**A crystal with a given maximum zone-centre phonon frequency without LO shift among crystals that contain zinc**

Which of 11 crystals that contain zinc has a maximum zone-centre phonon frequency without LO shift of 638 cm⁻¹, within 20 cm⁻¹? The maximum zone-centre phonon frequency without LO shift is calculated with CHGNet 0.3.0 in the chgnet package, one candidate at a time.

The table gives the known mean atomic mass for every candidate.

```
candidate             mean atomic mass (u)
MgZn (Pmma)                           44.8
ZnSeO4 (P2/c)                         34.7
ZnCdGeO4 (Pmc2_1)                     44.9
Y2ZnNiO6 (R-3)                        39.8
MgZn5Te3Se3 (P3m1)                    80.9
MgZn4CdO6 (P3m1)                      41.2
TiZn (CsCl type)                      56.6
ErZn (CsCl type)                     116.3
LiZnN (half-Heusler)                  28.8
GdZn (CsCl type)                     111.3
ZnCdTe2 (P-4m2)                      108.2
```

Among crystals that contain zinc, a higher mean atomic mass has mostly gone with a lower maximum zone-centre phonon frequency without LO shift in earlier results, and the choice follows this.

The first run, for ErZn, gives 94 cm⁻¹. Too low. Next is ZnCdGeO4, whose mean atomic mass is lower (44.9 u). Result: 627 cm⁻¹. This matches 638 cm⁻¹ within the tolerance, so this crystal is the one looked for.